## Adjusting the pressure to set the lattice parameter c of LiMo3S6 (P-3m1)

The question here is at which pressure the lattice parameter c of LiMo3S6 (P-3m1) reaches 17.409 Å, within 0.030 Å. We answer it with PBE+D3(BJ) calculations in VASP. Keep in mind that calculations can be run only at 0, 1.5, 3 and 4.5 GPa, so the answer has to be one of these settings.

We start at 0 GPa and obtain 17.876 Å. The result so far is too high, and pressure usually shortens the lattice parameters. On that basis the search continues with 3 GPa, which returns 17.388 Å. With this result inside the tolerance, the search is complete. It took two runs in total. For reference, interpolating between runs gives about 2.87 GPa as the setting for exactly 17.409 Å.